Task: find the pressure at which the elastic constant C13 of TaB2 (P6/mmm) reaches 217 GPa, within 2 GPa. Each run calculates the elastic constant C13 with PBEsol in VASP. Calculations can be run at 0, 3, 6 and 9 GPa and at no other settings.

The first run, at 0 GPa, gives 211 GPa.

Result of the first run, at the edge of the range: too low. The search therefore moves to the only side left and runs 3 GPa, obtaining 221 GPa. The search ends without a match: the results for 0 GPa and 3 GPa, adjacent settings, lie on either side of 217 GPa, yet both miss the tolerance. 3 GPa comes closest, giving 221 GPa. Interpolating linearly between them gives about 1.8 GPa.